This brief records a search among 10 crystals of space group R3m for a maximum zone-centre phonon frequency without LO shift of 627 cm⁻¹ (tolerance 20 cm⁻¹). Each candidate is calculated in turn with SevenNet at the SevenNet-0 level. The table below gives the known mean atomic mass for every candidate.

| candidate | mean atomic mass (u) |
|---|---|
| BaSnO2F2 | 54.34 |
| Zn3Sn2O5 | 51.36 |
| Ca3BiPO8 | 37.55 |
| YAgSeO | 72.94 |
| AlGaIn3P5 | 59.60 |
| CrWCN | 65.46 |
| Si3Ge2Sn2C3 | 50.30 |
| Mg2Cu3O5 | 31.92 |
| BaHfO2F2 | 64.30 |
| Si2Sn2Pb | 100.16 |

Earlier results for crystals of space group R3m show that those with a higher mean atomic mass mostly have a lower maximum zone-centre phonon frequency without LO shift. This relation guides the choice of the next candidate.

Calculation begins with Si3Ge2Sn2C3, which gives 825 cm⁻¹.

Being too high, the last result points to a higher mean atomic mass. CrWCN, with 65.46 u, is calculated next and gives 626 cm⁻¹.

This crystal therefore meets the requirement, and the search concludes after two runs.